The task here is to find the biaxial strain in the (10-10) plane at which the minimum optical phonon frequency of SiBPN4 (R3) comes to 217.2 cm⁻¹, within 3.0 cm⁻¹. We answer it by calculation with r2SCAN+D4 in the unnamed code. We are restricted to the settings 0, +1.5, +3 and +4.5 %, since these are the only ones for which calculations can be run.

The search starts at 0 %, where the calculation gives 194.1 cm⁻¹. A value that is too low at the very edge of the range leaves only one side to search. Of the settings on that side, +3 % comes next. It gives 234.7 cm⁻¹. A linear estimate from the last two runs places the target near +1.7 %. We take the nearest available setting, +1.5 %, and obtain 216.4 cm⁻¹. This is close enough to the target, and no further run is needed.